# Screening crystals of two elements for a target refractive index

This study searches among 13 crystals of two elements for one with a refractive index of 2.85, to within 0.06, calculating candidates one by one with PBE+D3 in VASP. The band gap of each candidate is already known from earlier calculations and is listed in the table below.

```
candidate          band gap (eV)
SrF2 (fluorite)              6.8
MgTe (wurtzite)              2.5
BP (zinc blende)             1.2
CdF2 (fluorite)              2.9
NaBr (rock salt)             4.2
AlP (zinc blende)            1.6
AlN (wurtzite)               4.2
GaP (zinc blende)            1.6
BaS (rock salt)              2.2
MgF2 (fluorite)              6.3
CaF2 (fluorite)              7.2
NaCl (rock salt)             5.1
AlN (rock salt)              4.6
```

In earlier results for crystals of two elements, candidates with a larger band gap have mostly had a lower refractive index. This is used here to narrow the choice. The search starts with CdF2. Its calculated refractive index is 1.68. The result lies below the target, so the next choice is BP, with a smaller band gap of 1.2 eV. This gives 3.03. The result lies above the target, so the next choice is AlP, with a larger band gap of 1.6 eV. This gives 2.85. This crystal is therefore the one that was looked for, and the search ends here.